For TlCu2Se2 (I4/mmm), we search for the biaxial strain in the (100) plane that gives a density of 8.271 g/cm³ within 0.020 g/cm³. The calculations use PBEsol in VASP 6.6.1. The available settings are -2.4, -1.2, 0, +1.2 and +2.4 %, and no others.

We start at 0 % and obtain 8.045 g/cm³. So far the result is too low, and stretching a crystal usually lowers its density. The search therefore continues with -1.2 % and obtains 8.157 g/cm³. Drawing a straight line through the last two results, we expect the target at about -2.4 %. The nearest setting, -2.4 %, yields 8.269 g/cm³. The value falls within the tolerance, and the search concludes here.